# Search over biaxial strain in the (001) plane for a target density in BaTi2PbO6 (Amm2)

We want to know the biaxial strain in the (001) plane at which BaTi2PbO6 (Amm2) has a density of 6.638 g/cm³, to within 0.010 g/cm³. The runs below were done with PBE in SIESTA. Keep in mind that runs exist for -1.5, -0.75, 0, +0.75 and +1.5 % only.

The search begins with a run at 0 %. The result is 6.790 g/cm³. Given that the value is too high and that stretching a crystal usually lowers its density, the appropriate next setting is +0.75 %. It yields 6.717 g/cm³.

Drawing a straight line through the last two results, we expect the target at about +1.56 %. The run at +1.5 %, the nearest setting we can use, gives 6.643 g/cm³. That is close enough to the target of 6.638 g/cm³, and the search ends after three runs.